This memo describes a search for the biaxial strain in the (001) plane at which RuSi (CsCl type) has an in-plane stress of -5.84 GPa, with a tolerance of 1.00 GPa. The calculations use PBEsol in VASP. Calculations are available only at the following settings: -2, -1, +1 and +2 %.

An initial run is made at +1 % and gives 5.78 GPa. The value so far is too high. Since more stretching needs more tensile stress, the next run uses -1 %, which gives -6.23 GPa. The search ends at -1 %, where the value is -6.23 GPa, within the tolerance of the target.